**Setting the strain along [0001] under uniaxial stress so that Mg3Sb2 (P-3m1) has the required transverse strain**

The transverse strain of Mg3Sb2 (P-3m1) is to be brought to 0.165 %, within 0.030 %, by choosing the strain along [0001] under uniaxial stress. Each run is an LDA calculation in Quantum ESPRESSO. The runs are restricted to -1.6, -0.8, +0.8 and +1.6 %, and no other settings are available.

A first calculation at -1.6 % yields 0.342 %. The current result is too high. Given that a crystal that is stretched in one direction usually shrinks across it, +0.8 % is the sensible next choice, and it yields -0.155 %. A straight line through the two latest results meets the target near -0.75 %, so the next run is at -0.8 %: 0.166 %. This falls within the tolerance, which ends the search.